Looking for a band gap of 0.245 eV within 0.060 eV among 10 crystals that contain gallium, calculating one candidate at a time with r2SCAN in GPAW 26.7.0.

Below is the mean nearest-neighbour distance per candidate, as found in earlier calculations.

```
candidate    structure  mean nearest-neighbour distance (Å)
YGaP2            P-4m2                               2.4982
GaAs              R-3m                               2.4537
AlGa3In2As6       P3m1                               2.4825
AlGa2SbP2         P3m1                               2.4154
AlGaInP3          P3m1                               2.3935
LiGa2Co        Heusler                               2.5219
GaAlN2          Pmn2_1                               1.9044
LaGa2           P6/mmm                               2.7735
Ga3Ge         P6_3/mmc                               2.9251
GaIn3As4         P-43m                               2.5455
```

Earlier results for crystals that contain gallium show that those with a larger mean nearest-neighbour distance mostly have a smaller band gap, which helps pick the next candidate.

We started with AlGa3In2As6. Its band gap comes out at 0.455 eV. Since the value exceeds the target, the next candidate is GaIn3As4, whose mean nearest-neighbour distance is larger at 2.5455 Å. Its result is 0.217 eV. This is the crystal we were looking for, found after two runs.